**Target volume per atom of Au2IO3 (R-3m) and the corresponding pressure**

For Au2IO3 (R-3m), the pressure that brings the volume per atom to 15.3 Å³ within 0.1 Å³ was sought through calculations with PET-OMAD-S in UPET 0.3.1. Only the values 0, 4, 8 and 12 GPa can be sampled in the calculations.

A first run was made at 0 GPa and gave 16.9 Å³. The result up to this point was too high. This, together with the fact that pressure lowers the volume per atom, led to 4 GPa being calculated next, and 16.0 Å³ was obtained.

According to a straight line through the two latest results, the target lies at about 7.1 GPa. At 8 GPa, the nearest possible setting, 15.3 Å³ was obtained. With this, the target was reached to within the tolerance after three runs in total.

In the following table, each run is listed in the order of its execution.

| pressure (GPa) | volume per atom (Å³) |
|---|---|
| 0 | 16.9 |
| 4 | 16.0 |
| 8 | 15.3 |